Finding the biaxial strain in the (100) plane at which MgZnSe2 (P-4m2) attains a chosen mean nearest-neighbour distance

At what biaxial strain in the (100) plane does MgZnSe2 (P-4m2) reach a mean nearest-neighbour distance of 2.5256 Å, within 0.0007 Å? I addressed this with a series of LAK calculations in VASP 6.6.1. Calculations can be carried out only at the following settings: -0.5, 0, +0.5 and +1 %.

My first run used 0 % and gave a value of 2.5223 Å.

It is known that stretching a crystal usually moves its atoms apart. As my value so far was too low, I moved to +0.5 %, where the calculation gave 2.5257 Å. With this value inside the tolerance, I stopped the search after two runs in total.